# A crystal with a set elastic constant C12, sought among crystals of space group I4/mmm that contain selenium

Which of 10 crystals of space group I4/mmm that contain selenium has an elastic constant C12 of 41.4 GPa, within 1.0 GPa? Candidates are calculated one after another with PET-OMat-S, run in UPET. The candidates and their formation energy, taken from earlier calculations:

```json
[
  {"candidate": "HgPb2Te2Se", "formation energy (eV/atom)": -0.2741},
  {"candidate": "MgPb2Te2Se", "formation energy (eV/atom)": -0.5575},
  {"candidate": "K6SeS2", "formation energy (eV/atom)": -1.0796},
  {"candidate": "BaLi2Se2", "formation energy (eV/atom)": -1.5490},
  {"candidate": "Ba2HfSe2S2", "formation energy (eV/atom)": -1.8919},
  {"candidate": "Na6SeS2", "formation energy (eV/atom)": -1.0755},
  {"candidate": "Li6SeS2", "formation energy (eV/atom)": -1.3262},
  {"candidate": "SnPb2SeS2", "formation energy (eV/atom)": -0.5095},
  {"candidate": "Cd4SnSe5", "formation energy (eV/atom)": -0.4699},
  {"candidate": "BaAg2Se2", "formation energy (eV/atom)": -0.8618}
]
```

Previous results for crystals of space group I4/mmm that contain selenium indicate that a higher formation energy mostly comes with a higher elastic constant C12. Candidates were chosen with this in mind.

1. The search starts with Li6SeS2, for which an elastic constant C12 of 17.7 GPa is obtained.
2. The result is too low, so a crystal with a higher formation energy is taken next: Cd4SnSe5, with −0.4699 eV/atom. It gives 41.5 GPa.

This crystal meets the target. The search was completed in two runs.